### Matching a set minimum direct gap among crystals that contain oxygen

Target: a minimum direct gap of 6.5 eV, within 0.1 eV, among 12 crystals that contain oxygen. Candidates are run one by one with PBEsol+D3(BJ) in GPAW. Before these calculations, each structure was relaxed with PBEsol. Known mean atomic masses of the candidates:

```
candidate,structure,mean atomic mass (u)
AlAuO2,P6_3/mmc,64.0
Si3SnO8,P2/m,27.6
Ba2CuClO2,R-3m,67.6
AlGaO3,R3c,28.9
CaSeO4,I4_1/a,30.5
Ag3AsO3,R3c,63.8
MgZn2CdO4,P3m1,41.4
MgO,wurtzite,20.2
Ga2O3,C2/m,37.5
SiO2,Imma,20.0
GaInO3,P6_3/mmc,46.5
LiGaO2,P4_12_12,27.2
```

Earlier results for crystals that contain oxygen show that those with a higher mean atomic mass mostly have a smaller minimum direct gap. This guides the choice here.

The search starts with AlAuO2, which gives 1.7 eV. Too low. Next comes SiO2, with a lower mean atomic mass of 20.0 u, giving 6.5 eV. The match to 6.5 eV identifies this crystal as the one sought. Two runs were made in all.